The question is at which strain along [0001] under uniaxial stress the transverse strain of ZrN (NiAs type) equals −0.205 %, to within 0.020 %. It is answered by PBEsol calculations carried out in VASP. Runs are available only at the following settings: -1, -0.5, +0.5 and +1 %.

Run 1, at −0.5 %: 0.109 %.

As a crystal that is stretched in one direction usually shrinks across it, a value that is too high indicates on which side to continue. The next run uses +0.5 % and yields −0.106 %.

From a linear estimate the target lies at about +0.96 %. At +1 %, the nearest available setting, the value is −0.216 %.

At +1 %, with −0.216 %, the condition is fulfilled, and the search ends after three runs.